For Si (diamond), the biaxial strain in the (111) plane giving a maximum zone-centre phonon frequency without LO shift of 585.8 cm⁻¹, within 2.0 cm⁻¹, is located through modified Tersoff calculations in LAMMPS. The available settings are limited to -1.5, 0, +1.5 and +3 %. No other values can be run.

Starting at 0 % gives 613.6 cm⁻¹.

The result exceeds the target. A second run at +1.5 %, to find the direction, gives 601.0 cm⁻¹.

From a straight line through the last two points, the target lies near +3.3 %. At +3 %, the nearest setting, the result is 586.0 cm⁻¹.

This is close enough to 585.8 cm⁻¹. The search is complete.